For CsPbCl3 (cubic perovskite), the question is which biaxial strain in the (001) plane gives a mean nearest-neighbour distance of 3.069 Å within 0.002 Å. Each run is an r2SCAN calculation in VASP 6.6.1. The entries for this crystal cover -1, -0.5, 0, +0.5 and +1 % and no other settings.

At -0.5 %, the starting point, the result is 3.057 Å. The last result is too low. As stretching a crystal usually moves its atoms apart, the next candidate is 0 %, whose run gives 3.068 Å. This satisfies the tolerance. No more settings are tried.